**Which of the crystals that contain hafnium has the wanted mean nearest-neighbour distance**

Goal: a mean nearest-neighbour distance of 1.96 Å, within 0.03 Å, among 11 crystals that contain hafnium. The mean nearest-neighbour distance comes from PET-OMAD-S calculations in UPET 0.3.1, one candidate at a time.

The mean atomic mass of each candidate is already known and is listed below.

| candidate | mean atomic mass (u) |
|---|---|
| HfRu (CsCl type) | 139.8 |
| Zr3Hf2Se10 (I4/mmm) | 94.7 |
| HfV2N3 (P-3m1) | 53.7 |
| HfTaSiGe (Pmmm) | 115.0 |
| Hf3SnO8 (Amm2) | 65.2 |
| HfMoN (Pmn2_1) | 96.1 |
| ZrHf2NbO8 (Pmm2) | 55.8 |
| HfWCN (P3m1) | 97.1 |
| HfTi3O8 (C2/m) | 37.5 |
| Hf3GeO8 (P-43m) | 61.3 |
| Hf2GeO6 (Immm) | 58.4 |

For crystals that contain hafnium, earlier results suggest that a higher mean atomic mass mostly goes with a larger mean nearest-neighbour distance, and the choice of candidates follows this.

The calculation for Hf3SnO8, the first candidate, gives 2.04 Å.

The result is above the target. I turn to a crystal with a lower mean atomic mass, Hf2GeO6 (58.4 u), which gives 2.10 Å.

Against the tendency, Hf2GeO6 moved the value away from the target. Mean atomic mass is clearly not all that counts. I continue. Since the value is too high, a lower mean atomic mass is needed. HfTi3O8 has 37.5 u and gives 1.96 Å.

This is the crystal that was looked for, so the search ends here.